# Finding the biaxial strain in the (11-20) plane that gives SiC (wurtzite) a wanted density

At which biaxial strain in the (11-20) plane does the density of SiC (wurtzite) reach 3.17 g/cm³, within 0.01 g/cm³? We answer this with PBEsol calculations in Quantum ESPRESSO. Only the settings -1.6, -0.8, 0, +0.8 and +1.6 % are available for runs.

The search begins at 0 %, which gives 3.22 g/cm³. Because stretching a crystal usually lowers its density, a value that is too high points to +1.6 %. That run gives 3.14 g/cm³. A linear estimate from the last two runs points to about +1.00 %, so we run at +0.8 %, the closest setting, and get 3.18 g/cm³. This is within the tolerance, so the search stops here.

The runs described above appear below in the same order as they were made.

| strain (%) | density (g/cm³) |
|---|---|
| 0 | 3.22 |
| 1.6 | 3.14 |
| 0.8 | 3.18 |